**Reaching a target mean nearest-neighbour distance in YScAlN3 (Imm2) by varying the pressure**

Goal: a mean nearest-neighbour distance of 2.132 Å for YScAlN3 (Imm2), within 0.002 Å, by choosing the pressure. Method: PBE, run in CP2K 2026.2. Only the settings 0, 4, 8 and 12 GPa are open to us.

The first run, at 0 GPa, gives 2.169 Å. So far the value is too high. We know that pressure usually brings the atoms closer together. The search therefore moves to 4 GPa. The result is 2.155 Å. The last two runs define a straight line. That line hits the target at roughly 10.6 GPa. The run at 12 GPa, the nearest setting, gives 2.131 Å. That result is close enough to the target of 2.132 Å. The search stops here.